For Pt (fcc), the question is what share of Pt replaced by Pd gives a longitudinal speed of sound of 4.32 km/s, within 0.02 km/s. Runs at different settings were calculated in VASP with r2SCAN. Only a fixed set of settings is available for the runs, namely 0, 25, 50, 75 and 100 %.

The search starts at 75 %, where the result is 4.39 km/s. The value is above the target. Since a single run does not show the direction, a second run at 25 % is needed, and it gives 4.20 km/s. A linear estimate from the last two runs gives about 57 %. The next run is therefore made at 50 %, the nearest available setting, and gives 4.33 km/s. Since this lies within the tolerance, no further runs are needed.